Determination of the strain along [0001] under uniaxial stress at which LuAuGe (P6_3mc) attains a prescribed density

Calculations with PBEsol, performed in SIESTA, are used to find the strain along [0001] under uniaxial stress that brings the density of LuAuGe (P6_3mc) to 12.53 g/cm³ within 0.01 g/cm³. Only the settings -1, -0.5, 0, +0.5 and +1 % could be sampled in the runs.

At 0 %, a value of 12.57 g/cm³ is obtained. Because stretching a crystal usually lowers its density, and the current value is too high, the search was moved to +1 %. There, 12.49 g/cm³ was obtained. Assuming a linear dependence between the last two points, the target would be reached at about +0.50 %. At +0.5 %, the nearest setting available, 12.53 g/cm³ is obtained. With 12.53 g/cm³ at +0.5 %, the target is met. In total, three runs were required.